Searching crystals that contain sulfur for a target minimum direct gap

The aim was to find, among 13 crystals that contain sulfur, a crystal whose minimum direct gap equals 2.34 eV to within 0.10 eV. Each candidate was calculated in turn using HSE06@PBE in GPAW 26.7.0. Prior to these calculations, all structures were relaxed with PBE. For each candidate the mean atomic mass is already available, and the values are listed below.

```
candidate        structure  mean atomic mass (u)
LaLuTl2S4             C2/m                 106.4
AlGa3S6                 Cm                  42.9
Pb5SeS4               C2/m                 124.3
MgCd2S3               P3m1                  57.6
AlInHgSe2S2             C2                  80.6
BaS2                  Cmmm                  67.2
ZnHgPb6S8             P2/m                 110.4
Ge3TeSeS                Cm                  76.1
NaNbS2            P6_3/mmc                  45.0
Zn3Hg3TeSe3S2         P31m                 102.2
Si2GeSn3S12             P1                  48.3
BeS            zinc blende                  20.5
Mg2SeS               P-4m2                  39.9
```

Earlier data for crystals that contain sulfur suggest that the mean atomic mass and the minimum direct gap vary in opposite directions: where the mean atomic mass is higher, the minimum direct gap is mostly smaller. The choice of candidates followed this pattern.

The initial candidate was Si2GeSn3S12, whose minimum direct gap came out at 2.58 eV. The result lies above the target. The next candidate, MgCd2S3, has a higher mean atomic mass (57.6 u) and gave 2.41 eV. This crystal thus satisfies the target of 2.34 eV and concludes the search.